Matching a required band gap within crystals that contain potassium

Which of 14 crystals that contain potassium has a band gap of 4.8 eV, within 0.2 eV? The band gap is calculated with WC in GPAW 26.7.0, one candidate at a time. Prior to these calculations, all structures were relaxed using PBEsol. For each candidate, the mean atomic mass is available in advance, as shown below.

| candidate | mean atomic mass (u) |
|---|---|
| KLiBi2O6 (R3) | 56.00 |
| K2PdC2 (P-3m1) | 41.73 |
| KLaIrO4 (I4mm) | 62.03 |
| CsKInAgCl6 (P4/nmm) | 60.74 |
| K2TaNbO6 (P4/mmm) | 44.80 |
| KSn2PCl6 (P4/mmm) | 52.02 |
| K2BrCl (C2/m) | 48.39 |
| KYHf2Te6 (Amm2) | 125.06 |
| K2PtF4 (I4/mmm) | 49.90 |
| KLaTi2O6 (P4/mmm) | 36.97 |
| K2HgBiF6 (Fm-3m) | 60.18 |
| KAsS2 (R-3m) | 44.53 |
| KCl (CsCl type) | 37.27 |
| K2PbF4 (I4/mmm) | 51.63 |

In earlier results for crystals that contain potassium, the mean atomic mass and the band gap mostly change in opposite directions: a higher mean atomic mass is accompanied by a smaller band gap. The choice of candidates follows this trend. A first calculation is made for KLiBi2O6, giving 0.3 eV. The value falls short of the target. Next, KCl is chosen for its lower mean atomic mass (37.27 u), and 4.9 eV is obtained. The search is ended here, since this crystal is the one sought. It was found after two runs.